Tuning the minimum direct gap of TeO3 (R-3c) by biaxial strain in the (11-20) plane

At which biaxial strain in the (11-20) plane does the minimum direct gap of TeO3 (R-3c) come to 4.2 eV, within 0.1 eV? Calculations with r2SCAN0+SOC in the unnamed plane-wave code answer this. All calculations start from structures that had already been relaxed with r2SCAN. Runs are available only at the following settings: -4.5, -3, -1.5 and 0 %.

Starting at 0 %, the calculation gives 4.0 eV. Since the first value, taken at one end of the available settings, was too low, the remaining candidates all lie on a single side. Next comes −1.5 %, and it gives 4.3 eV. The result lies within the tolerance, and the search is finished.